## Strain along [11-20] under uniaxial stress as a means of setting the transverse strain of In4Te2SeS (P3m1)

The aim is to find, by calculation with PBE+D3 in CP2K, the strain along [11-20] under uniaxial stress for which the transverse strain of In4Te2SeS (P3m1) equals 0.130 % within 0.030 %. Calculations are available at -1, -0.5, +0.5 and +1 % and at no other settings.

At +1 %, the starting point, the result is -0.316 %. The value so far is too low. Since a crystal that is stretched in one direction usually shrinks across it, the next setting is +0.5 %, which gives -0.169 %. Drawing a straight line through the two latest points, one expects the target at roughly -0.52 %. At -0.5 %, the nearest setting available, the calculation gives 0.135 %. This lies within the tolerance of the target, and the search ends after three runs.